Which of the films that contain oxygen has the wanted work function

We search 12 films that contain oxygen for a work function of 4.72 eV, within 0.10 eV, calculating one candidate at a time with PBE in the unnamed plane-wave code. Earlier calculations give the mean nearest-neighbour distance of each candidate:

| candidate | crystal structure | film | mean nearest-neighbour distance (Å) |
|---|---|---|---|
| Mg2ZnCdO4(010) | Amm2 | 4.0 Å | 1.9423 |
| MgZn2CdO4(010) | Amm2 | 8.0 Å | 1.8542 |
| Ba2PdO3(100) | Immm | 5.8 Å | 2.1874 |
| LiLaVO4(100) | P4/nmm | 5.7 Å | 1.9773 |
| Na2LiRh3O6(010) | C2/m | 4.7 Å | 2.0776 |
| FeCuSeO(11-20) | P3m1 | 3.5 Å | 2.0052 |
| Na2CoRuO4(010) | C2/m | 4.5 Å | 2.0306 |
| In3Cu5O4(100) | P2 | 9.0 Å | 1.9743 |
| TiVO4(100) | Pmn2_1 | 5.8 Å | 1.7731 |
| TiV3O8(001) | Immm | 9.8 Å | 1.8692 |
| Sr2CuO3(001) | Immm | 6.3 Å | 2.1623 |
| Mg2CdO3(10-10) | P-3m1 | 8.1 Å | 2.0106 |

Previous work on films that contain oxygen shows that their mean nearest-neighbour distances and work functions mostly move in opposite directions, which guides the selection. The first candidate is Na2LiRh3O6(010), with a work function of 3.57 eV. The last value is too low. A smaller mean nearest-neighbour distance points to Mg2ZnCdO4(010), at 1.9423 Å, which gives 4.78 eV. This crystal is therefore the one sought, and the search ends after two runs.